Among 12 films with (100) faces that contain oxygen, a crystal with an electron affinity of 5.76 eV within 0.20 eV is sought. The candidates are calculated one after another with PBE in SIESTA. The geometries used here had been obtained beforehand by relaxation with PBEsol. For each candidate, the band gap obtained in earlier calculations is given in the table below.

```
candidate	crystal structure	film	band gap (eV)
LaScO3(100)	Pnma	5.8 Å	3.62
Sc2O3(100)	C2/m	16.9 Å	3.78
SiGeO4(100)	Cmmm	12.1 Å	2.68
Y2O3(100)	C2/m	4.5 Å	3.48
LaClO(100)	P4/nmm	8.1 Å	4.35
MgTaNbO6(100)	P-42_1m	9.5 Å	2.78
SiO2(100)	–	10 Å, O at the surface	4.53
SrLaGaO4(100)	I4mm	5.8 Å	2.26
HfSnO4(100)	Cmmm	6.8 Å	1.79
KLaHf2O6(100)	I-42m	11.4 Å	3.83
SrHfO3(100)	I4/mcm	8.6 Å	3.86
GaPO4(100)	I-4	9.9 Å	3.30
```

For films with (100) faces that contain oxygen, it is known from earlier results that the electron affinity is mostly smaller where the band gap is larger. This relation served as a guide in the search.

The first crystal examined is SiO2(100), and its electron affinity is 3.99 eV. The result lies below the target. Accordingly, Sc2O3(100), whose band gap of 3.78 eV is smaller, is calculated next and gives 2.56 eV. The result for Sc2O3(100) moved away from the target, contrary to the rule of thumb, so the band gap alone does not decide the outcome. The search is nevertheless continued. To raise the result, a crystal with a smaller band gap is selected: SrLaGaO4(100) (2.26 eV). Its calculation yields 1.80 eV. The value for SrLaGaO4(100) does not follow the rule of thumb and lies further from the target. Other factors besides the band gap must therefore play a role, and the search goes on. To raise the result, a crystal with a smaller band gap is selected: HfSnO4(100) (1.79 eV). Its calculation yields 5.84 eV. The target of 5.76 eV is reached within the tolerance, and the search was completed after four runs with this crystal.